Objective: identify which of 11 crystals of four elements has a band gap of 2.95 eV, within 0.10 eV. The band gap is calculated with r2SCAN in the unnamed code, one candidate at a time.

Known formation energies of the candidates, from earlier calculations, are as follows.

```
candidate           formation energy (eV/atom)
Ca2LaRuO6 (R-3)                          -2.62
RbNbWO6 (Imma)                           -2.61
Ga2In4As3P3 (Cm)                         -0.39
TaNb3PN3 (Pm)                            -1.05
Zr2NiPtGe2 (P-4m2)                       -0.97
ZrSiGe2O8 (C2/m)                         -2.46
Sr2NbAlO6 (P4/mmm)                       -3.24
TiSnPb2O6 (R3m)                          -2.05
ZrNiSi2Ge2 (C2)                          -0.01
Y2AlRe2Sb (Amm2)                         -0.33
Li2ScInO4 (I-4m2)                        -2.58
```

Within crystals of four elements, earlier results link a higher formation energy to a smaller band gap in most cases. The selection relies on this.

Starting with RbNbWO6, the calculated band gap is 3.14 eV. The last value is too high. Moving to a higher formation energy, the next candidate is ZrSiGe2O8, with -2.46 eV/atom. It gives 3.02 eV. The target of 2.95 eV is met by this crystal, and the search stops here.